The strain along the line at right angles to a shortest lattice vector under uniaxial stress at which SnAsSe3 (single layer) attains a specified mean nearest-neighbour distance

This brief records a search for the strain along the line at right angles to a shortest lattice vector under uniaxial stress that brings the mean nearest-neighbour distance of SnAsSe3 (single layer) to 2.4721 Å, to within 0.0008 Å, using PBEsol as implemented in GPAW 26.7.0. The runs were restricted to 0, +1.2, +2.4 and +4.8 %, and no other settings can be evaluated.

The search begins at 0 %, which gives 2.4869 Å. An extreme setting was used for the first run, and the resulting value exceeded the target. The remaining settings all lie on one side of it. Of these, +1.2 % came next and gave 2.4828 Å. The straight line through the previous two results meets the target at about +4.3 %. Taking the nearest available setting, +4.8 %, the value obtained is 2.4717 Å. This lies within the tolerance, and the search ends here.